**Setting the density of MgZn5O6 (P31m) by share of Zn replaced by Cd**

Sought here is the share of Zn replaced by Cd at which MgZn5O6 (P31m) attains a density of 5.132 g/cm³, within 0.050 g/cm³, as calculated with SevenNet-0 in SevenNet. For this search, the permitted settings are 0, 20, 60, 80 and 100 % and no others.

The search begins at 20 %, which gives 5.238 g/cm³.
Too high so far. A single run cannot show the direction, so the next run is at 60 %, which gives 5.612 g/cm³.
From a linear estimate through the last two runs, the target lies at about 9 %. The closest setting, 0 %, gives 4.998 g/cm³.
Neither 0 % nor 20 % comes within the tolerance, although their results enclose 5.132 g/cm³ and no setting lies between them. Of the two, 20 % is closer, with 5.238 g/cm³. Interpolating linearly gives about 11 % as the point where 5.132 g/cm³ would be reached.

In the table that follows, each run is given in the order in which it was performed.

```
share replaced (%)  density (g/cm³)
20                            5.238
60                            5.612
0                             4.998
```